I am looking for a crystal among 10 crystals that contain magnesium whose effective electron mass is 0.232 mₑ, within 0.010 mₑ. Each candidate is calculated in turn with PBEsol in VASP 6.6.1.

The band gap of each candidate is known from earlier calculations and is listed below.

```
candidate       structure  band gap (eV)
Mg7SeS6              Imm2           2.81
Mg3ZnTe4               Cm           1.63
MgZnAsI              P3m1           0.38
SrMgZrHfO6           Pmm2           2.84
MgZn4CdSe6             C2           1.23
Mg4PNCl2            I-4m2           1.56
MgSe          zinc blende           2.52
MgZn3Cl8               P1           4.26
Mg2Zn6TeSeS6           Cm           0.64
MgSc3ZnAlO8           R3m           3.77
```

Among crystals that contain magnesium, the band gap and the effective electron mass have mostly risen together in earlier results: where the band gap is larger, the effective electron mass is usually larger. The search uses this as a guide.

The first candidate is SrMgZrHfO6, and its effective electron mass comes out as 0.447 mₑ. Since the value is too high, a smaller band gap is needed. Mg2Zn6TeSeS6 has 0.64 eV and gives 0.160 mₑ. The last two results, on a straight line, call for a band gap near 1.19 eV. MgZn4CdSe6 comes closest with 1.23 eV and gives 0.102 mₑ. The result for MgZn4CdSe6 moved away from the target, against the rule of thumb, so band gap is not all that matters. The search continues. Since the value is too low, a larger band gap is needed. MgSe has 2.52 eV and gives 0.186 mₑ. A linear estimate from the last two results gives a band gap of about 3.23 eV. The closest remaining candidate is Mg7SeS6 (2.81 eV). Its result is 0.241 mₑ. So this is the crystal that fits the target of 0.232 mₑ. The search ends after five runs.